This search goes through 16 crystals that contain titanium, one at a time, until one shows a formation energy of -2.904 eV/atom within 0.100 eV/atom. Method: PBEsol in VASP 6.6.1.

Earlier calculations give the mean nearest-neighbour distance of every candidate:

| candidate | mean nearest-neighbour distance (Å) |
|---|---|
| ZrHf3Ti2N6 (Pm) | 2.1765 |
| TiSiO4 (Pmmm) | 1.8361 |
| Li2TiTeO6 (R3) | 1.9233 |
| BaSrHfTiO6 (P4/mmm) | 2.1473 |
| HfTiO4 (P2_1) | 1.9847 |
| Sr2HfTiO6 (P4/mcc) | 2.1035 |
| Ti2TaGe3 (P2/c) | 2.6368 |
| TiRu2BiO6 (R3) | 2.0079 |
| TiCr2MoN4 (P2/m) | 2.0546 |
| Ti2TaMo3 (P4/mmm) | 2.7255 |
| TiVMnNi (P4mm) | 2.4859 |
| LaTiAlPbO6 (P4/nmm) | 2.0608 |
| TiFe2Sn (Heusler) | 2.5801 |
| TiNbO4 (R-3m) | 2.0977 |
| TiTaSi2 (Pmm2) | 2.5844 |
| NaHfTiBiO6 (F-43m) | 2.1125 |

Earlier results for crystals that contain titanium show that those with a larger mean nearest-neighbour distance mostly have a higher formation energy. This guides the choice.

The first candidate is TiNbO4. Its formation energy comes out as -2.726 eV/atom. That is too high, so the next candidate should have a smaller mean nearest-neighbour distance: TiCr2MoN4, with 2.0546 Å, which gives -0.847 eV/atom. Contrary to the rule of thumb, TiCr2MoN4 moved away from the target, so the mean nearest-neighbour distance is not all that matters. The search continues. Since the value is too high, TiSiO4 is tried next for its smaller mean nearest-neighbour distance of 1.8361 Å. It gives -2.894 eV/atom. Found after three runs: this crystal is within the tolerance of the target value.